Which biaxial strain in the (001) plane gives In4SbP3 (P-43m) a density of 4.956 g/cm³, within 0.006 g/cm³? Runs with GFN1-xTB in tblite are used to find it. Runs are available only at 0, +1.5, +3 and +4.5 %.

At +4.5 %, the first run gives 4.844 g/cm³. So far the result is too low. Because stretching a crystal usually lowers its density, the search moved to +1.5 %. That run gave 4.913 g/cm³. A linear estimate from the last two runs puts the target near −0.4 %. The closest setting is 0 %, which gives 4.956 g/cm³. This is within the tolerance of the target, so the search stops.